I search 15 crystals that contain tin for an elastic constant C11 of 126.5 GPa, allowing 10.0 GPa. One candidate at a time, I compute the elastic constant C11 with MACE-MPA-0 in MACE. For each candidate I already know the mean nearest-neighbour distance from earlier calculations:

```
candidate           structure  mean nearest-neighbour distance (Å)
Sn3P4                   P-43m                                2.563
NiAuSnBi                 P3m1                                2.689
SrHf2SnO6              P4/mmm                                2.239
CsSnBr3      cubic perovskite                                3.186
Mn3Ga2Co6Sn             P-3m1                                2.473
Mg4SnO5                  R-3m                                2.169
CdSnO3                    R3m                                2.172
CuAg2Sn3             P6_3/mmc                                2.749
SiSn2Pb                   R3m                                2.682
Sr2TiSnO6               Fm-3m                                2.148
SnO2                 fluorite                                2.207
CaSnO3                    R-3                                2.128
Mg4SiSnO8               F-43m                                1.891
HgSnSe2                  R-3m                                2.956
Co4Ag5Sn3                P3m1                                2.658
```

Earlier results for crystals that contain tin show that those with a larger mean nearest-neighbour distance mostly have a lower elastic constant C11. I use this to choose the next candidate. For Mg4SiSnO8, my first candidate, I obtain 238.2 GPa. The result is above the target. Next I try CdSnO3, whose mean nearest-neighbour distance is larger (2.172 Å), and obtain 128.3 GPa. That is within tolerance: 128.3 GPa for CdSnO3. I made two runs to get here.